We have 13 single layers and want the one whose effective hole mass is 1.06 mₑ, within 0.06 mₑ. Each candidate gets its own PBE calculation in FLEUR MaX-R8.1, one after another. Before any of this, the structures had been relaxed with a different method, PBEsol.

Here is the band gap for each candidate, taken from earlier calculations:

| candidate | band gap (eV) |
|---|---|
| HfSn2S6 | 1.034 |
| WO2 | 1.460 |
| PbI2 | 2.539 |
| ScBCO | 0.480 |
| PbIBr | 2.725 |
| SrIBr | 4.492 |
| InBCO | 0.809 |
| LiBiCl4 | 2.922 |
| PbCl2 | 3.068 |
| GaBCO | 1.429 |
| Ga3P2N | 1.271 |
| SnIBr | 2.192 |
| NaBiCl4 | 2.876 |

We lean on earlier results for single layers here, which show that those with a larger band gap mostly also have a larger effective hole mass. The first calculation is for WO2, and the result is 0.79 mₑ. We're below the target, so we pick SnIBr, whose band gap of 2.192 eV is larger. That gives 1.08 mₑ. This is the one we wanted, and the search ends after two runs.